# The band gap of crystals that contain phosphorus: finding a match to a target

The task: find which of 10 crystals that contain phosphorus reaches a band gap of 0.6 eV, within 0.1 eV, calculating one candidate at a time with LDA in GPAW 26.7.0. Relaxation of the structures was done separately, with PBEsol.

The mean atomic mass of each candidate is already known:

| candidate | structure | mean atomic mass (u) |
|---|---|---|
| Hf2AsP | P6_3/mmc | 116 |
| Al5GaP6 | P3m1 | 33 |
| AlInSbP | R3m | 74 |
| LuPt4P2 | P4_2/mnm | 145 |
| B2PN | R3m | 17 |
| SrMn2P2 | P-3m1 | 52 |
| GaBSbP | P3m1 | 58 |
| GaIn2P3 | I-4m2 | 65 |
| Al2In2AsP3 | Fmm2 | 56 |
| InSb2P3 | P-6m2 | 75 |

For crystals that contain phosphorus, earlier results link a higher mean atomic mass to lower values of band gap in most cases, which guides the choice of candidate.

Calculated first, AlInSbP gives 0.0 eV.

The value is too low, so Al5GaP6 is tried next for its lower mean atomic mass of 33 u. It gives 1.6 eV.

A linear estimate from the last two results points to a mean atomic mass of about 59 u. The nearest remaining candidate is GaBSbP, at 58 u, which gives 0.6 eV.

That meets the target of 0.6 eV, and the search stops after three runs.